## Dependence of the lattice parameter c of ScAlN2 (P-4m2) on the pressure

For ScAlN2 (P-4m2), the pressure is varied until the calculated lattice parameter c equals 4.632 Å within 0.002 Å. All runs use PBEsol in Quantum ESPRESSO. Calculations are available only at the settings 0, 1.5, 3 and 4.5 GPa.

At 0 GPa, the first calculation yields 4.644 Å. The value so far is too high. Since pressure usually shortens the lattice parameters, the next run used 3 GPa, which gave 4.620 Å.

From the last two runs, a linear estimate puts the target at roughly 1.5 GPa. At 1.5 GPa, the nearest setting available, the result is 4.632 Å. This is close enough to the target of 4.632 Å, and the search stops.

For reference, the runs described above are given below in the order in which they were made.

```
pressure (GPa)  c (Å)
0               4.644
3               4.620
1.5             4.632
```